The aim is to find the thickness of a film with (111) faces at which GdPt3 (Cu3Au type) has a surface energy of 1.505 J/m², within 0.007 J/m². Method: r2SCAN in the unnamed code. The available settings are 4.7, 7.1, 9.4 and 11.8 Å, and no others can be run.

At 7.1 Å the result is 1.627 J/m². That is too high, and one run does not show which way to go. A second run at 9.4 Å gives 1.631 J/m². Moving the other way, to 4.7 Å, gives 1.503 J/m², after the last step led away from the target. This is within the tolerance of the target, so the search ends.

The runs, in the order in which they were carried out, are as follows.

```
thickness (Å)  surface energy (J/m²)
7.1                            1.627
9.4                            1.631
4.7                            1.503
```